## Screening crystals with the half-Heusler structure for a chosen transverse speed of sound

In this example we search 14 crystals with the half-Heusler structure for a transverse speed of sound of 3.33 km/s, allowing 0.09 km/s, and we calculate the transverse speed of sound of one candidate at a time with PBE in VASP. From earlier calculations we already know the volume per atom of each candidate, as listed in the following table.

| candidate | volume per atom (Å³) |
|---|---|
| CoPdSi | 13.9 |
| ScPdSb | 21.6 |
| YRuBi | 24.7 |
| LiMgSn | 22.1 |
| ScAuGe | 20.7 |
| CoMoSi | 14.2 |
| LiZnN | 10.0 |
| AlInCu | 18.9 |
| NbFeSb | 17.6 |
| ZrCoAs | 16.6 |
| TiOsTe | 19.6 |
| TiNiSi | 14.4 |
| VFeSb | 16.2 |
| TaFeSb | 17.6 |

Since earlier results for crystals with the half-Heusler structure mostly pair a larger volume per atom with a lower transverse speed of sound, we can use the volume per atom to steer the search among these candidates.

Beginning with LiZnN, we find a transverse speed of sound of 4.18 km/s. As the last result is too high, we pick TiNiSi, whose volume per atom of 14.4 Å³ is larger, and find 4.23 km/s. Contrary to the rule of thumb, TiNiSi took us further from the target, which shows that the volume per atom does not decide everything. The search goes on. Since the result is too high, AlInCu comes next. Its volume per atom of 18.9 Å³ is larger. The calculation gives 2.37 km/s. The straight line through the two most recent results reaches the target at a volume per atom of about 16.6 Å³. Choosing the nearest remaining crystal, ZrCoAs with 16.6 Å³, we find 3.29 km/s. Since this is within the tolerance of the target, this crystal is the one we were looking for.